**Finding the biaxial strain in the (100) plane that gives SrCaFe2O6 (P4/mmm) a chosen volume per atom**

We want the biaxial strain in the (100) plane at which SrCaFe2O6 (P4/mmm) has a volume per atom of 11.877 Å³, with a tolerance of 0.040 Å³. Each run is a SevenNet-l3i5 calculation in SevenNet. Only the following settings can be used in a run: -3, -1.5, 0, +1.5 and +3 %.

The first run, at -3 %, gives 11.272 Å³. At this point the result is too low. It is known that stretching a crystal usually gives it more volume. Applying this, the next setting is -1.5 %, and the run gives 11.442 Å³. A linear estimate from the last two runs puts the target near +2.3 %. We use the closest available setting, +3 %. It gives 12.080 Å³. The linear estimate from the last two runs is about +1.6 %. At +1.5 %, the nearest available setting, the result is 11.849 Å³. This lies within the tolerance around the target, and the search is complete after four runs.